At which strain along [0001] under uniaxial stress does Mn2CdTe3 (P-6m2) reach a volume per atom of 25.83 Å³, within 0.02 Å³? We answer this with PBE calculations in CP2K. The available settings are -2, -1, 0, +1 and +2 %, and runs are limited to these.

A first run at 0 % returns 25.91 Å³. Next comes −2 %, chosen because stretching a crystal usually gives it more volume and the value so far is too high. This run gives 25.74 Å³. A straight line through the last two runs reaches the target at about −0.9 %. The nearest available setting is −1 %, which gives 25.82 Å³. With 25.82 Å³ at −1 %, the target of 25.83 Å³ is met after three runs.